# Searching crystals that contain germanium for a target band gap

Which of 11 crystals that contain germanium has a band gap of 3.30 eV, within 0.20 eV? We calculate the band gap for one candidate at a time, using PBE in GPAW. The crystal structures were relaxed with r2SCAN before these calculations. We already know the mean atomic mass for all candidates. The table shows these values.

| candidate | structure | mean atomic mass (u) |
|---|---|---|
| GeSn2N4 | P2_1/m | 52.30 |
| ZrSi2GeO8 | C2/m | 29.00 |
| Ta2W2Si7Ge | Pm | 83.23 |
| TiPtSiGe | Pmn2_1 | 85.92 |
| Si4GePb2C5 | Cm | 54.95 |
| SiGe3 | Imm2 | 61.49 |
| GeO2 | rutile | 34.88 |
| ZrGeO4 | I4_1/a | 37.98 |
| SiGe | P-6m2 | 50.36 |
| Si4Ge3C | P-43m | 42.78 |
| Mg2SiGeO6 | R3 | 24.53 |

The choice was guided by earlier results for crystals that contain germanium. In that group, those with a higher mean atomic mass mostly have a smaller band gap.

We start with GeSn2N4. The result is 0.59 eV. The result is below the target. The next candidate should have a lower mean atomic mass. We choose Mg2SiGeO6, at 24.53 u. It gives 4.89 eV. The last two results give a linear estimate of about 34.80 u for the mean atomic mass. Among those left, GeO2 (rutile) is nearest, at 34.88 u. It gives 1.55 eV. We draw a straight line through the last two results. It meets the target at a mean atomic mass of about 29.46 u. The nearest remaining crystal is ZrSi2GeO8 (29.00 u). Its result is 3.03 eV. At this point no candidate is left to try in the expected range. The search rule and the earlier results put the mean atomic mass of the wanted crystal between 24.53 u and 29.00 u. The closest we found was ZrSi2GeO8, at 3.03 eV. The search ends without a crystal that fits.